Among 10 crystals of space group Cmmm that contain oxygen, one with a density within 0.2 g/cm³ of 9.0 g/cm³ is sought. Calculations are performed with PBE in CP2K 2026.2 for a single candidate at a time.

The following table gives the known mean atomic mass for every candidate.

```
candidate,mean atomic mass (u)
PbC3O8,30.9
ScTaO4,48.3
Y3NbO7,42.9
SiGeO4,27.5
LuTaO4,70.0
W3O8,61.8
Cr2MoO9,28.7
TiSnO4,38.4
ZrSnO4,45.7
HfSnO4,60.2
```

In earlier results for crystals of space group Cmmm that contain oxygen, the crystals with a higher mean atomic mass mostly also have a higher density. The search makes use of this.

The search begins with ZrSnO4, which gives 5.8 g/cm³. Since the result is too low, the search moves to a higher mean atomic mass. The candidate LuTaO4, whose mean atomic mass is 70.0 u, gives 9.0 g/cm³. This result matches the target within the tolerance, so the crystal is the one being looked for. The search required two runs.